Matching a prescribed longitudinal speed of sound within a set of crystals of space group Pmm2

One at a time, 11 crystals of space group Pmm2 are calculated with PET-OMat-S in UPET until one gives a longitudinal speed of sound of 4.081 km/s within 0.060 km/s.

From earlier calculations, the mean nearest-neighbour distance of every candidate is already known and is given in the following table.

\begin{tabular}{lr}
\hline
candidate & mean nearest-neighbour distance (Å) \\
\hline
MnFeNi5Pd & 2.510 \\
In3SbP2 & 2.638 \\
MnCo2Ni4Pt & 2.515 \\
RuMoSiGe & 2.573 \\
GaCu6Sb & 2.600 \\
NiPdS2 & 2.232 \\
Ge7Pb & 2.535 \\
TiNi3Ir3W & 2.624 \\
Fe2CoPt & 2.585 \\
Cd4TeSe2S & 2.656 \\
Si5Ge6Sn & 2.440 \\
\hline
\end{tabular}

For crystals of space group Pmm2, earlier results show that a larger mean nearest-neighbour distance mostly goes with a lower longitudinal speed of sound. This trend guides the choice of the next candidate.

1. Starting with MnCo2Ni4Pt yields 5.146 km/s.
2. Since the value is too high, Cd4TeSe2S is tried next, having a larger mean nearest-neighbour distance of 2.656 Å. It yields 3.483 km/s.
3. Next comes GaCu6Sb, whose mean nearest-neighbour distance of 2.600 Å is closest to the linear estimate of 2.605 Å. Its result is 4.191 km/s.
4. From a straight line through the two latest points, the target lies near a mean nearest-neighbour distance of 2.609 Å. We calculate TiNi3Ir3W, at 2.624 Å, and obtain 5.256 km/s.
5. For TiNi3Ir3W, the value departs from the target despite the guidance from mean nearest-neighbour distance. Other factors evidently matter, and the search goes on. Next is In3SbP2, whose mean nearest-neighbour distance of 2.638 Å is larger. Its result is 4.086 km/s.

At 4.086 km/s, the value for In3SbP2 satisfies the target.